Goal for AlGa5N6 (R3): find the strain along [0001] under uniaxial stress that gives a transverse strain of 0.094 %, to within 0.020 %. Runs are done in Quantum ESPRESSO 7.5 at the PBEsol level. We can set up runs at -1, -0.5, +0.5 and +1 % and at no other setting.

Beginning with -1 %, the value comes out at 0.207 %. So far the value is too high. Known from physics: a crystal that is stretched in one direction usually shrinks across it. Next run uses +0.5 % and gives -0.098 %. A straight line through the last two runs reaches the target at about -0.44 %. The nearest available setting is -0.5 %, which gives 0.101 %. That is within the tolerance of the target, so the search stops here.